Aim: among 13 crystals of space group Amm2, find one with a band gap of 1.36 eV (tolerance 0.10 eV). Each candidate is calculated in turn with LDA, using VASP. Table of formation energies for the candidates, taken from earlier calculations:

<table>
<tr><th>candidate</th><th>formation energy (eV/atom)</th></tr>
<tr><td>YCuS2O8</td><td>−2.0654</td></tr>
<tr><td>Ba2TiSnO6</td><td>−3.0645</td></tr>
<tr><td>Sc2ZrHfIn2Co4</td><td>−0.4167</td></tr>
<tr><td>NbTlPb2O6</td><td>−1.8541</td></tr>
<tr><td>NbWB2</td><td>−0.6514</td></tr>
<tr><td>YAuS2O8</td><td>−1.9216</td></tr>
<tr><td>Mg3Zn5O8</td><td>−2.1890</td></tr>
<tr><td>Ti2Co5Ir</td><td>−0.3891</td></tr>
<tr><td>YAgS2O8</td><td>−2.0825</td></tr>
<tr><td>CoNiB2</td><td>−0.4007</td></tr>
<tr><td>NbInPb2O6</td><td>−2.1196</td></tr>
<tr><td>Li8SiGeO8</td><td>−2.4768</td></tr>
<tr><td>VSbO5</td><td>−2.0310</td></tr>
</table>

In earlier results for crystals of space group Amm2, a smaller band gap was mostly found together with a higher formation energy. This steers the choice.

For Ti2Co5Ir, taken first, the calculated band gap is 0.00 eV. The value is too low, so the next pick has a lower formation energy. NbTlPb2O6, with −1.8541 eV/atom, gives 1.42 eV. Match found: this is the crystal that was looked for. Search closed.